# Screening of crystals that contain zinc by longitudinal speed of sound

Among 11 crystals that contain zinc, a crystal with a longitudinal speed of sound within 0.200 km/s of 3.530 km/s is sought. Each candidate is calculated in turn with SevenNet-0, using SevenNet.

Values of the mean nearest-neighbour distance for all candidates were available from earlier calculations and are collected below.

```
candidate     structure  mean nearest-neighbour distance (Å)
Zn2Cd2SeS3          R3m                               2.4594
Zn3In2GeO8           Cm                               1.9764
MgZn2       cubic Laves                               2.7656
MgZnSi2O6            R3                               1.8273
Zn2AlCuTe4         Aem2                               2.6049
TaZn2N3            C2/m                               2.1326
MgZnSi4O10         Amm2                               1.7466
Zn4TeSe2S          P3m1                               2.4688
Zn3CdHgS5           R3m                               2.4074
ZnCd2O3           P-6m2                               2.2047
Zn5HgSe2S4         P3m1                               2.3903
```

Earlier results for crystals that contain zinc show that those with a larger mean nearest-neighbour distance mostly have a lower longitudinal speed of sound. This trend guides the choice of candidates. Starting with TaZn2N3, the result is 5.287 km/s. The result exceeds the target. The next candidate therefore has a larger mean nearest-neighbour distance: Zn4TeSe2S (2.4688 Å), which gives 4.040 km/s. Joining the last two results by a straight line gives about 2.6063 Å as the mean nearest-neighbour distance for the target. Zn2AlCuTe4, with 2.6049 Å, is nearest among those left and gives 3.617 km/s. This meets the target: Zn2AlCuTe4, at 3.617 km/s.